# Searching among crystals that contain tantalum for a given maximum zone-centre phonon frequency without LO shift

Which of 14 crystals that contain tantalum has a maximum zone-centre phonon frequency without LO shift of 696.1 cm⁻¹, within 20.0 cm⁻¹? To answer this, we calculate the maximum zone-centre phonon frequency without LO shift of one candidate after another with PBEsol in VASP. The volume per atom of each candidate is known from earlier calculations and is listed in the following table.

```
candidate	structure	volume per atom (Å³)
TaWSi	P3m1	16.27
TaNbSi4	P4/mmm	14.44
KTa2AgO6	R32	12.41
TaGe2Pb	Pmm2	25.11
TaMo3C4	Pm-3m	10.38
TaSiAs	P4/nmm	15.85
TaAlC2	P6_3mc	12.90
TaSn2B	P3m1	20.32
TaMo2CN2	P-6m2	10.24
Ta2Al3Co	R-3m	14.41
K3Ta2NbO9	P4/mmm	12.69
ZrTaB2	P4/mmm	12.93
TaAlNi2	Heusler	12.97
Ta2O5	I4/mmm	18.88
```

Among crystals that contain tantalum, a larger volume per atom has mostly gone together with a lower maximum zone-centre phonon frequency without LO shift in earlier results. We use this tendency to choose among the candidates.

1. The first candidate is TaAlNi2. Its maximum zone-centre phonon frequency without LO shift comes out as 303.4 cm⁻¹.
2. The value lies below the target, which points to a crystal with a smaller volume per atom. For TaMo3C4, with 10.38 Å³, the result is 628.2 cm⁻¹.
3. The result falls short of the target. We therefore turn to TaMo2CN2, whose volume per atom is smaller at 10.24 Å³, and obtain 682.6 cm⁻¹.

This meets the requirement, and the search is complete after three runs.